We calculate the band gap of CdAg2I4 (I-42m) with HSE06 in VASP at several values of the share of Ag replaced by Cu until it equals 2.653 eV within 0.009 eV. Runs are possible only at 0, 25, 50, 75 and 100 %.

The first run, at 50 %, gives 2.737 eV.

Too high, but which way to go is not yet known. At 100 %: 2.659 eV.

This is within the tolerance of the target, so the search ends.